The biaxial strain in the (001) plane at which the density of ZrTiO4 (I-4m2) reaches 4.335 g/cm³, within 0.007 g/cm³, is sought by calculations with rigid-ion Morse in LAMMPS 22 Jul 2025. Only the settings -1.6, -0.8, 0, +0.8 and +1.6 % are available for runs.

The initial calculation is performed at 0 % and yields 4.352 g/cm³. The value obtained so far is too high. Since stretching a crystal usually lowers its density, +1.6 % was run next, and 4.278 g/cm³ was obtained. Since the target falls between the values at 0 % and +1.6 %, the next run is made at +0.8 %, between them. It gives 4.316 g/cm³. Neither 0 % nor +0.8 % gives a result within the tolerance, although the target of 4.335 g/cm³ lies between them and no setting exists between the two. The best of them is 0 %, at 4.352 g/cm³. A straight line between their results meets 4.335 g/cm³ at about +0.38 %.